## Searching crystals of space group R-3m for a given mean nearest-neighbour distance

There are 13 crystals of space group R-3m to choose from. We look for one with a mean nearest-neighbour distance of 2.82 Å, within 0.03 Å, calculating one candidate at a time with SevenNet-0 in SevenNet 0.13.0. The candidates and their known mean atomic masses appear in the table.

| candidate | mean atomic mass (u) |
|---|---|
| CoNiSi4 | 38.33 |
| Fe2NiPt | 91.37 |
| K2Al2SO3 | 26.53 |
| SnSiO4 | 35.13 |
| TaRu | 141.01 |
| ZrTiN2 | 41.78 |
| Fe3Co2 | 57.08 |
| GaAl3N4 | 25.84 |
| Hg2SeS | 128.05 |
| Co2RhIr | 103.25 |
| HfZn3Al3 | 65.08 |
| AgAu | 152.42 |
| Co3Sn2 | 82.84 |

For crystals of space group R-3m, previous results link the two properties. A higher mean atomic mass usually comes with a larger mean nearest-neighbour distance. This guides the choice. The first candidate is CoNiSi4. Its mean nearest-neighbour distance comes out as 2.31 Å. Since the value is too low, the next candidate should have a higher mean atomic mass. For Co2RhIr (103.25 u), the result is 2.57 Å. The next candidate, Hg2SeS, has a higher mean atomic mass of 128.05 u, since the last result was too low. It gives 2.84 Å. This value is close enough to the target of 2.82 Å. The search among the crystals ends here.